### SiGeSn2 (P-4m2): finding the biaxial strain in the (001) plane that gives the wanted volume per atom

Question: at which biaxial strain in the (001) plane does the volume per atom of SiGeSn2 (P-4m2) reach 27.948 Å³, within 0.020 Å³? Calculations with MACE-MPA-0 in MACE 0.3.16 are used to find out. Calculations are limited to -1, -0.5, 0, +0.5 and +1 %.

First run at 0 %: 27.835 Å³. So far the value is too low. Known from physics: stretching a crystal usually gives it more volume. Next run uses +1 % and gives 28.055 Å³.

On a linear estimate the target lies at about +0.51 %. The closest setting that can be run is +0.5 %: 27.944 Å³. This meets the target of 27.948 Å³. Search ends.

For reference, here is the full list of runs so far, oldest first.

```
strain (%)  volume per atom (Å³)
0                         27.835
1                         28.055
0.5                       27.944
```